Finding the biaxial strain in the (0001) plane that gives Al3Pt2 (P-3m1) the wanted density

Using optB86b-vdW in VASP 6.6.1, I search for the biaxial strain in the (0001) plane at which the density of Al3Pt2 (P-3m1) equals 9.71 g/cm³, within 0.01 g/cm³. I can only run the calculation at the following settings: -2.4, -1.6, -0.8 and 0 %.

The first run, at -0.8 %, gives 9.81 g/cm³. My result is too high at this point. Since stretching a crystal usually lowers its density, the next setting should be 0 %. It gives 9.71 g/cm³. This is within the tolerance, so the search ends here.